**Search among crystals that contain selenium for a given band gap**

Which of 17 crystals that contain selenium has a band gap of 0.563 eV within 0.060 eV is determined by r2SCAN+D4 calculations in VASP 6.6.1, one candidate at a time. Before the calculations, each structure was relaxed with PBE+D3(BJ). The table lists the known mean atomic mass of every candidate.

| candidate | mean atomic mass (u) |
|---|---|
| Ga3InSe4 (P3m1) | 80 |
| Hg3SeS2 (C2) | 124 |
| CdSe (P3_221) | 96 |
| Bi2Sb6Te6SeS5 (Pm) | 108 |
| Al4Se3S (P3m1) | 47 |
| Ga3InSe2S2 (P3m1) | 68 |
| Ga3In9TeSe6S5 (P31m) | 84 |
| GaIn3Se4 (Pm) | 91 |
| GaInSeS (Pm) | 74 |
| Al4TeSe2S (R3m) | 53 |
| AlAgSeO (Pmm2) | 57 |
| GaSbTe2Se (R3m) | 105 |
| GaIn3Te2Se2 (P3m1) | 103 |
| ZnSe (P6_222) | 72 |
| Bi2Te2Se (P2/m) | 150 |
| BiSbTeSe2 (R3m) | 123 |
| BiSe (rock salt) | 144 |

Among crystals that contain selenium, a higher mean atomic mass has mostly gone with a smaller band gap in earlier results. The search uses this as a guide.

The band gap of Bi2Sb6Te6SeS5, the first candidate, comes out as 0.659 eV. Too high, so we move to a higher mean atomic mass: BiSbTeSe2, with 123 u, gives 0.569 eV. This is within tolerance of the target, 0.563 eV, so this crystal is the one sought. The search took two runs.